**Finding the biaxial strain in the (001) plane that gives Al3GaSb2P2 (P-4m2) the volume per atom we want**

At which biaxial strain in the (001) plane does Al3GaSb2P2 (P-4m2) reach a volume per atom of 24.421 Å³, within 0.030 Å³? We answer that by running r2SCAN+D3(BJ) calculations in VASP. Keep in mind that the choices are 0, +1, +2 and +3 %. We can't do a run at any other setting.

At 0 %, the result is 24.171 Å³. So far the result is too low. The physics helps here: stretching a crystal usually gives it more volume. Following that, we pick +1 %, which comes out at 24.410 Å³. This result meets the target within the tolerance, and with two runs made, we're finished.